# Selecting from crystals of space group Pmmm by shear modulus

This section searches 12 crystals of space group Pmmm for a shear modulus of 71 GPa, within 4 GPa. Each candidate is calculated in turn with MACE-MPA-0 in MACE 0.3.16. For each candidate, the volume per atom is already known from previous calculations. The table collects these values.

```
candidate      volume per atom (Å³)
Co2IrRuSi8                     14.1
ZrHf3PC3                       14.0
AlFePdRh                       14.0
MnFeCo5Pt                      12.1
Zr4CN3                         12.4
AlAuPt10P2                     15.5
Ti3NbSi2Ge2                    15.8
TiAlCoIr                       13.5
TiNbAl2Co2Pt2                  14.2
CoNiPdPt                       13.4
CoNiRu2                        12.4
VMnB4                           7.6
```

Among crystals of space group Pmmm, a larger volume per atom mostly goes with a lower shear modulus. The search uses this to pick candidates. The search starts with CoNiPdPt. The result is 86 GPa. The value is above the target. The next candidate should have a larger volume per atom. ZrHf3PC3 has 14.0 Å³, and it gives 136 GPa. The value for ZrHf3PC3 moved away from the target. This shows that the volume per atom is only part of the picture. The search proceeds. Since the value is too high, a candidate with a larger volume per atom follows, namely Ti3NbSi2Ge2 with 15.8 Å³. The calculation gives 49 GPa. A straight line through the last two results puts the target at a volume per atom of about 15.3 Å³. Among the remaining candidates, AlAuPt10P2 comes nearest, at 15.5 Å³. It gives 57 GPa. This is below the target. The next crystal is TiNbAl2Co2Pt2, whose volume per atom of 14.2 Å³ is smaller. It gives 67 GPa. This is within the tolerance. This crystal is the one sought.